Using PET-OMat-S in UPET 0.3.1, I went through 13 crystals of space group P31m one at a time to find one with a Debye temperature of 921.03 K, allowing 30.00 K. Values of mean nearest-neighbour distance for all candidates were available from earlier calculations, as follows:

| candidate | mean nearest-neighbour distance (Å) |
|---|---|
| MgCd5SeS5 | 2.540 |
| Al3GaB2N6 | 1.715 |
| Ta2Nb3WC3N3 | 2.196 |
| Cd6Te2SeS3 | 2.633 |
| AlGa2In3N6 | 1.986 |
| Ni2Cu3PtIr3 | 2.594 |
| AlIn5N6 | 2.063 |
| Al2GaB3N6 | 1.654 |
| Al3Ga3As2PN3 | 2.069 |
| Al3GaB2P6 | 2.152 |
| Zn3Si2GeC3S3 | 2.059 |
| Ga6PN5 | 2.007 |
| Mg5CdTe5Se | 2.735 |

Earlier results for crystals of space group P31m showed that those with a larger mean nearest-neighbour distance mostly had a lower Debye temperature, so I used that to guide the choice.

The search began with Al3GaB2P6, for which I got 594.79 K. Too low, so I moved to a smaller mean nearest-neighbour distance and tried Al2GaB3N6, whose mean nearest-neighbour distance is 1.654 Å. The result was 934.17 K. The result was within the tolerance, so the search among the crystals ended here after two runs.